The question is which of 12 crystals of space group R3m has a volume per atom of 11.593 Å³, within 0.600 Å³. We calculate the volume per atom with PBEsol in the unnamed plane-wave code, one candidate at a time.

Here's the mean atomic mass of each candidate, known before we start.

```json
[
  {"candidate": "Zn4Se3O", "mean atomic mass (u)": 64},
  {"candidate": "In7SbAs6", "mean atomic mass (u)": 98},
  {"candidate": "Au2SbCl", "mean atomic mass (u)": 138},
  {"candidate": "RbNbO3", "mean atomic mass (u)": 45},
  {"candidate": "VWCO", "mean atomic mass (u)": 66},
  {"candidate": "Si4PbC5", "mean atomic mass (u)": 38},
  {"candidate": "K2Ga3In3", "mean atomic mass (u)": 79},
  {"candidate": "SrZrO2", "mean atomic mass (u)": 53},
  {"candidate": "Cu3AsSe3S", "mean atomic mass (u)": 67},
  {"candidate": "TiCrCN", "mean atomic mass (u)": 31},
  {"candidate": "Al4TeSeC2", "mean atomic mass (u)": 42},
  {"candidate": "HfSiC2", "mean atomic mass (u)": 58}
]
```

For crystals of space group R3m, the mean atomic mass and the volume per atom have mostly risen together in earlier results: a higher mean atomic mass, a larger volume per atom. That tells us where to look next. We start with HfSiC2, and its volume per atom comes out at 12.950 Å³. Since that's too high, we look for a lower mean atomic mass. For SrZrO2 the mean atomic mass is 53 u, and the result is 18.698 Å³. The rule of thumb doesn't hold for SrZrO2: the result got further from the target, so other things matter besides the mean atomic mass. We're over the target, so the next candidate should have a lower mean atomic mass. TiCrCN has 31 u, and it comes out at 8.945 Å³. A straight line through the last two results puts the target at a mean atomic mass of about 37 u. Of the crystals left, Si4PbC5 comes nearest with 38 u, and it gives 11.712 Å³. That is within the tolerance, so this crystal is the one we were looking for, found after four runs.